Among 11 crystals of space group R-3c, we look for one with a minimum direct gap of 1.811 eV within 0.200 eV. The minimum direct gap is calculated for one candidate at a time with mBJ in VASP. All crystal structures had previously been relaxed using PBE. Below, each candidate is listed with its known mean atomic mass.

```
candidate  mean atomic mass (u)
ScBO3                     20.75
Lu2O3                     79.59
Cs4PbI6                  136.39
LuAlO3                    49.99
Ag3BO3                    54.63
AlInSe3                   75.74
LiTaO3                    47.18
LiNbO3                    29.57
GaBO3                     25.71
Al2O3                     20.39
K3CO3F                    24.54
```

Among crystals of space group R-3c, a higher mean atomic mass mostly goes with a smaller minimum direct gap. This is known from earlier results. We use it to choose the next candidate.

For AlInSe3, the first candidate, the minimum direct gap is 0.439 eV. Since the value is too low, Ag3BO3 is taken next for its lower mean atomic mass of 54.63 u. The result is 1.763 eV. This value is within the tolerance. The search ends with this crystal, after two runs.